## Fe2S3O12 (R-3): finding the biaxial strain in the (0001) plane that gives the wanted volume per atom

We want the volume per atom of Fe2S3O12 (R-3) to be 13.502 Å³, give or take 0.030 Å³. The setting we change is the biaxial strain in the (0001) plane. Each run is a MACE-MPA-0 calculation in MACE. Keep the available settings in mind. They are -2, -1, 0, +1 and +2 %, and nothing in between.

The first try is at 0 %, and it gives 13.647 Å³.
With the value too high, we look to what we know: stretching a crystal usually gives it more volume. This points to -2 %, which gives 13.348 Å³.
The linear estimate from the last two runs is about -1.0 %. The nearest setting is -1 %. There we get 13.497 Å³.
The search ends here, after three runs, since this result meets the target within the tolerance.